Question: which of 11 crystals that contain silicon has a formation energy of −3.03 eV/atom, within 0.10 eV/atom? We calculate the formation energy one candidate at a time, using PBEsol in VASP.

The table below shows the volume per atom for each candidate. These values come from earlier calculations.

<table>
<tr><th>candidate</th><th>volume per atom (Å³)</th></tr>
<tr><td>Fe6Si2GeSn3 (P-6m2)</td><td>15.01</td></tr>
<tr><td>NiIr3Si4 (Pm)</td><td>13.68</td></tr>
<tr><td>Si3Pb3N8 (C2)</td><td>12.95</td></tr>
<tr><td>V2MnSi (Heusler)</td><td>12.05</td></tr>
<tr><td>NiPdSi2 (Pmm2)</td><td>12.70</td></tr>
<tr><td>ZnSiBiSb (I2_12_12_1)</td><td>28.61</td></tr>
<tr><td>Si3Sn (P3m1)</td><td>23.27</td></tr>
<tr><td>ZrNi6Si6 (P6/mmm)</td><td>12.03</td></tr>
<tr><td>CaMgSi2O6 (C2/c)</td><td>11.01</td></tr>
<tr><td>Ti2SiO6 (C2)</td><td>17.65</td></tr>
<tr><td>Co2PdSi6 (Immm)</td><td>13.46</td></tr>
</table>

The choice is guided by earlier results for crystals that contain silicon. They show that a larger volume per atom mostly comes with a higher formation energy.

The first candidate is Co2PdSi6. Its formation energy comes out as −0.50 eV/atom. The result is above the target. The next candidate should have a smaller volume per atom. We take CaMgSi2O6, whose volume per atom is 11.01 Å³, and get −3.04 eV/atom. This crystal meets the target of −3.03 eV/atom within the tolerance. We stop here, after two runs.